Goal: a minimum direct gap of 0.32 eV for Bi2Te3 (R-3m), within 0.01 eV, by choice of biaxial strain in the (0001) plane. The runs are done with PBE+D3(BJ) in Quantum ESPRESSO. Only the settings -1.5, -0.75, 0, +0.75 and +1.5 % are available for runs.

The search begins at 0 %, with a result of 0.24 eV.
Too low, but a single point does not tell the direction. The second run, at −1.5 %, gives 0.32 eV.
This falls within the tolerance. The search is complete after two runs.